**Picking one of the crystals of two elements by its minimum direct gap**

The search runs over 13 crystals of two elements. The target minimum direct gap is 1.822 eV, within 0.200 eV. One candidate at a time gets an r2SCAN+D4 calculation in VASP 6.6.1. All structures had already been relaxed with r2SCAN. The values here were calculated on those structures. Before any run, we have the mean atomic mass of each candidate. It is listed below.

```
candidate  structure  mean atomic mass (u)
GaAs        wurtzite                    72
Cu2S           Pn-3m                    53
InN        rock salt                    64
K3Bi           Fm-3m                    82
CdP2          Pna2_1                    58
Au2O3           Fdd2                    88
KCl        CsCl type                    37
SiO2          P3_221                    20
BP          wurtzite                    21
Ga2O3           C2/m                    37
SiO2          rutile                    20
In2O3           C2/m                    56
SiC             P3m1                    20
```

Among crystals of two elements, earlier results link the two properties. A higher mean atomic mass mostly comes with a smaller minimum direct gap. That guides the next choice.

First up is SiO2 (P3_221), which gives 6.875 eV.

That is too high. So we want a crystal whose mean atomic mass is higher. We take GaAs, with a mean atomic mass of 72 u. It gives 0.944 eV.

A linear estimate from the last two points says the mean atomic mass should be about 64 u. The closest remaining candidate is InN, with 64 u. Its result is 1.253 eV.

Use the last two results for a linear estimate. It gives a mean atomic mass near 49 u. The best match left is Cu2S, at 53 u, which gives 1.687 eV.

That result falls inside the tolerance. The search ends here with this crystal, after four runs.